# Determination of the biaxial strain in the (0001) plane that yields a prescribed density in ZnGeN2 (P3m1)

A sequence of runs with PBEsol in VASP 6.6.1 is carried out to identify the biaxial strain in the (0001) plane at which the density of ZnGeN2 (P3m1) equals 5.807 g/cm³ within 0.010 g/cm³. The settings considered here are restricted to 0, +0.75, +1.5 and +2.25 %.

The first run, at 0 %, yields 5.982 g/cm³. It is known that stretching a crystal usually lowers its density. With the current value too high, the calculation was therefore repeated at +0.75 %, which yielded 5.915 g/cm³. A linear estimate from the last two runs places the target near +1.96 %. The closest setting available is +2.25 %, and it yields 5.783 g/cm³. The results at +0.75 % and +2.25 % enclose the target. A run at +1.5 %, between the two, gives 5.848 g/cm³. No setting was found that meets the target. The results for +1.5 % and +2.25 %, which are adjacent, enclose 5.807 g/cm³, yet both lie outside the tolerance. The nearest value, 5.783 g/cm³, is obtained with +2.25 %, and a straight line between the two results reaches the target at roughly +1.97 %.